### Searching crystals of space group P6_3mc that contain gold for a wanted lattice parameter a

Out of 10 crystals of space group P6_3mc that contain gold, which one has a lattice parameter a of 4.4390 Å (within 0.0100 Å)? To find out, we calculated the lattice parameter a for the candidates one after the other, using PET-OMat-S in UPET 0.3.1. To guide the search, the table shows the known mean atomic mass of each candidate.

```
candidate	mean atomic mass (u)
LaAuSn	152
CaAuSb	120
ScGaAu	104
YAuGe	120
ScAuGe	105
YAuSn	135
LaAuGe	136
ScAuC	85
LuAuGe	148
ScAlAu	90
```

Among crystals of space group P6_3mc that contain gold, earlier results show that a larger lattice parameter a is mostly found where the mean atomic mass is higher. This guided our choice.

First we calculated CaAuSb: 4.7016 Å. This is too high, so next we tried a crystal with a lower mean atomic mass: ScGaAu, whose mean atomic mass is 104 u. It gives 4.4399 Å. ScGaAu gives 4.4399 Å, which meets the target. Altogether this took two runs.